The task: find the share of Zn replaced by Mg at which Zn5CdSe6 (P3m1) has a lattice parameter c of 20.15 Å, give or take 0.03 Å. Each trial is an r2SCAN+D4 calculation run in the unnamed code. Only the settings 0, 20, 60, 80 and 100 % are open to us, so we work with these.

Our first try is at 100 %, and it comes out at 20.51 Å. We began at one end of the range and got a value above the target. The search can only continue in one direction now. Trying 80 % gives 20.47 Å. Still short of the target after a step in the right direction. We try 20 %, further on, and get 20.17 Å. So 20 % is our answer, with 20.17 Å. We reached it in three runs.